At which pressure does the minimum direct gap of SrAgOF (P4/nmm) reach 0.466 eV, within 0.007 eV? I answered this with revPBE+D3 calculations in GPAW. All structures come from an earlier relaxation with PBE. The only settings available for runs are 0, 2, 4 and 8 GPa.

The first run, at 0 GPa, gives 0.426 eV. Since the starting setting was already an extreme one and the result was too low, I could only move in one direction. The next run, with 4 GPa, gives 0.503 eV. Drawing a straight line through the last two results puts the target near 2.1 GPa. So next is 2 GPa, giving 0.466 eV. This meets the target of 0.466 eV within the tolerance, and I stopped after three runs.